Which of 12 films with (110) faces has an electron affinity of 4.0 eV, within 0.1 eV? The electron affinity is calculated for one candidate at a time, with HSE03 in VASP. The input structures had been relaxed with PBEsol first. For each candidate, the band gap is already known from earlier calculations. The values are:

| candidate | crystal structure | film | band gap (eV) |
|---|---|---|---|
| ZnSiAs2(110) | I-42d | 7.9 Å | 0.99 |
| ZnSnSb2(110) | I-42d | 8.9 Å | 0.38 |
| CuI(110) | zinc blende | 18.9 Å | 2.62 |
| TiSnS4(110) | Imma | 5.0 Å | 1.38 |
| Sn2SeS(110) | – | 8 Å, S at the surface | 1.01 |
| Si3GeC2(110) | C222_1 | 9.1 Å | 0.78 |
| PbTe(110) | rock salt | 9.1 Å | 1.18 |
| LiH(110) | rock salt | 7.0 Å | 3.68 |
| ZrHfO4(110) | I4_1/a | 3.6 Å | 4.97 |
| In2SbP(110) | – | 8 Å, Sb at the surface | 0.89 |
| In2SbAs(110) | – | 9 Å, Sb at the surface | 1.11 |
| Ti2Rh2AsP(110) | – | 8 Å, P at the surface | 0.39 |

Earlier results for films with (110) faces show a trend. Those with a larger band gap mostly have a smaller electron affinity. This guides the choice of the next candidate. Starting candidate: In2SbP(110), with 3.6 eV. The result is below the target. ZnSnSb2(110) has a smaller band gap (0.38 eV) and is tried next. It gives 4.4 eV. A straight line through the last two results puts the target at a band gap of about 0.64 eV. Si3GeC2(110) comes nearest among those left, at 0.78 eV. It gives 4.1 eV. This is the crystal the search was for. The search ends.